This search looks for the biaxial strain in the (0001) plane giving ZnHgSe2 (P3m1) a density of 7.04 g/cm³, with a tolerance of 0.01 g/cm³. Each run is a Stillinger-Weber calculation in LAMMPS 22 Jul 2025. For reference, the available settings are -1, 0, +1 and +2 %, and no others.

Starting at 0 %, the result is 6.96 g/cm³. Because stretching a crystal usually lowers its density, and the current value is too low, -1 % is the setting to try next. It gives 7.04 g/cm³. Inside the tolerance, so no further runs are needed. Two runs in all.